### A screen of crystals of space group P-42m that contain nitrogen for a chosen lattice parameter c

Calculations with LDA in CP2K, performed for one candidate at a time, were used to find which of 11 crystals of space group P-42m that contain nitrogen has a lattice parameter c of 5.457 Å, within 0.040 Å.

The table below lists the known mean atomic mass of each candidate.

```json
[
  {"candidate": "In4AsP2N", "mean atomic mass (u)": 76.27},
  {"candidate": "Al2GaAsN4", "mean atomic mass (u)": 31.83},
  {"candidate": "YAl2GaN4", "mean atomic mass (u)": 33.58},
  {"candidate": "AlGaIn2N4", "mean atomic mass (u)": 47.80},
  {"candidate": "Ga2InSbN4", "mean atomic mass (u)": 54.01},
  {"candidate": "ScGa2InN4", "mean atomic mass (u)": 44.41},
  {"candidate": "ScAl2GaN4", "mean atomic mass (u)": 28.08},
  {"candidate": "ScAl2InN4", "mean atomic mass (u)": 33.72},
  {"candidate": "YAl2InN4", "mean atomic mass (u)": 39.21},
  {"candidate": "Al2GaInN4", "mean atomic mass (u)": 36.82},
  {"candidate": "In4AsPN2", "mean atomic mass (u)": 74.15}
]
```

Among crystals of space group P-42m that contain nitrogen, a higher mean atomic mass has mostly gone with a larger lattice parameter c in earlier results. The search was guided by this relation. We began with In4AsP2N, whose lattice parameter c comes out as 5.658 Å. Next, In4AsPN2 was chosen for its lower mean atomic mass of 74.15 u, since the previous value was too high. It yields 5.449 Å. The search among crystals stopped here, with the sought crystal identified after two runs.